Task: find the biaxial strain in the (10-10) plane at which the volume per atom of VIr6Re (P-6m2) reaches 14.61 Å³, within 0.03 Å³. Each run calculates the volume per atom with PBE in VASP 6.6.1. The available settings are -1.5, -0.75, 0, +0.75 and +1.5 %. Runs at other settings are not possible.

The first run, at +0.75 %, gives 14.45 Å³.

The value is too low, and stretching a crystal usually gives it more volume. The next setting is therefore +1.5 %, with a result of 14.60 Å³.

The result lies within the tolerance of the target, and the search stops after two runs.